The strain normal to the plane of InAgSn (Cm) as a function of biaxial strain in the (010) plane

Using PBE in CP2K, we search for the biaxial strain in the (010) plane at which InAgSn (Cm) has a strain normal to the plane of 1.13 %, to within 0.30 %. Calculations are available only at -2, -1, +1 and +2 %.

We begin at +2 %, which gives −2.76 %. The value so far is too low. Since a crystal that is stretched in a plane usually gets thinner across it, the next run used −1 %, which gave 1.24 %. With this, the search for 1.13 % is complete after two runs.